This section describes a search for the biaxial strain in the (001) plane that brings the volume per atom of CoNi3Si4 (Pmc2_1) to 12.055 Å³, within a tolerance of 0.010 Å³. All runs used PBEsol in SIESTA. Runs could be performed only at 0, +0.8, +1.6 and +2.4 %.

The first run, at +0.8 %, gives 11.866 Å³.

At this point the value is too low. It is known that stretching a crystal usually gives it more volume. Following this, we chose +1.6 %, which gives 11.950 Å³.

Fitting a straight line to the last two points gives an estimate of about +2.60 %. The next run is at the nearest available setting, +2.4 %, and gives 12.053 Å³.

This is within the tolerance of the target, and the search ends here.